This run series determines the thickness of a film with (11-20) faces at which the mean nearest-neighbour distance of HfBe2 (P6/mmm) reaches 2.3126 Å, within 0.0004 Å. Each run is an r2SCAN calculation in VASP 6.6.1. Only the settings 3.8, 5.7, 7.5 and 9.4 Å are available for runs.

The first run is at 5.7 Å. It gives 2.3155 Å. The value is too high. One run is not enough to know which way to go. A second run at 3.8 Å provides this. It gives 2.3124 Å. The result is close enough to the target. The search finishes after two runs.